### Identification of a crystal with a specified electron affinity among films that contain magnesium

Among 12 films that contain magnesium, the one with an electron affinity of 3.8 eV, within 0.1 eV, is sought. The electron affinity is calculated with r2SCAN in the unnamed code for one candidate at a time.

The following table lists the band gap of every candidate, as known from earlier calculations.

\begin{tabular}{lrrr}
\hline
candidate & crystal structure & film & band gap (eV) \\
\hline
MgFeF4(100) & Cmmm & 13.3 Å & 0.396 \\
Mg2AlAgS4(100) & I-42m & 8.5 Å & 1.953 \\
MgCdO2(10-10) & R-3m & 3.6 Å & 0.761 \\
La2MgMnO6(11-20) & R-3 & 5.5 Å & 1.578 \\
MgO(110) & rock salt & 4.5 Å & 1.889 \\
MgZn2Hg2Te5(100) & I-4m2 & 6.7 Å & 1.176 \\
Mg2SbN3(110) & Cmc2\_1 & 10.2 Å & 1.494 \\
MgZnSe2(11-20) & R3m & 4.1 Å & 3.301 \\
MgZnTe2(110) & I-42d & 15.5 Å & 2.601 \\
MgCdSe2(11-20) & R3m & 10.8 Å & 2.351 \\
MgSe(11-20) & wurtzite & 8.4 Å & 3.542 \\
Li2MgZrO4(100) & I-4m2 & 10.5 Å & 3.611 \\
\hline
\end{tabular}

Earlier results for films that contain magnesium show that those with a larger band gap mostly have a smaller electron affinity. This is used to guide the choice of candidates.

The search starts with Mg2AlAgS4(100), which gives 4.5 eV.

A larger band gap is sought in the next candidate because the last result lies above the target. This leads to MgZnTe2(110), with 2.601 eV, which gives 3.2 eV.

From the last two results, a linear estimate points to a band gap of roughly 2.302 eV. Among those left, MgCdSe2(11-20) is closest with 2.351 eV. It returns 3.8 eV.

This is within the tolerance around the target of 3.8 eV, so this crystal is the one sought. The search is ended after three runs.